What we want is the strain along [100] under uniaxial stress at which HfO2 (Pca2_1) has a volume per atom of 11.272 Å³, give or take 0.006 Å³. To find it, we run PBE calculations in VASP. Here the choice is fixed in advance: a run is possible at -0.5, 0, +0.5 and +1 % and at no other setting.

Starting with 0 %, the result is 11.255 Å³. With the value too low, and given that stretching a crystal usually gives it more volume, the next setting to try is +1 %. It gives 11.321 Å³.

Since 0 % and +1 % fall on opposite sides of the target, +0.5 %, which sits between them, is next. It gives 11.287 Å³. No available setting works. The target of 11.272 Å³ lies between the results for 0 % and +0.5 %, two neighbouring settings, yet both miss the tolerance. Of the two, +0.5 % is closest with 11.287 Å³. Drawing a line between them, we would hit the target near +0.27 %.

All the runs just described are collected below, in the order they were carried out.

| strain (%) | volume per atom (Å³) |
|---|---|
| 0 | 11.255 |
| 1 | 11.321 |
| 0.5 | 11.287 |